## Finding the biaxial strain in its plane that gives WSeS (single layer) a chosen minimum direct gap

For WSeS (single layer), we want the biaxial strain in its plane that gives a minimum direct gap of 1.975 eV within 0.020 eV. Calculations with SCAN in VASP settle this. We can run the calculations at -1, 0, +1 and +2 %, and at no other settings.

At 0 %, the first result is 1.833 eV. The result lies too low. A single run shows no direction, so we add one at +2 %, giving 1.578 eV. A straight line through the two latest results hits the target at about −1.1 %. The closest setting is −1 %, with a result of 1.977 eV. This meets the target of 1.975 eV within the tolerance, so no further runs are needed. In total the search took three runs.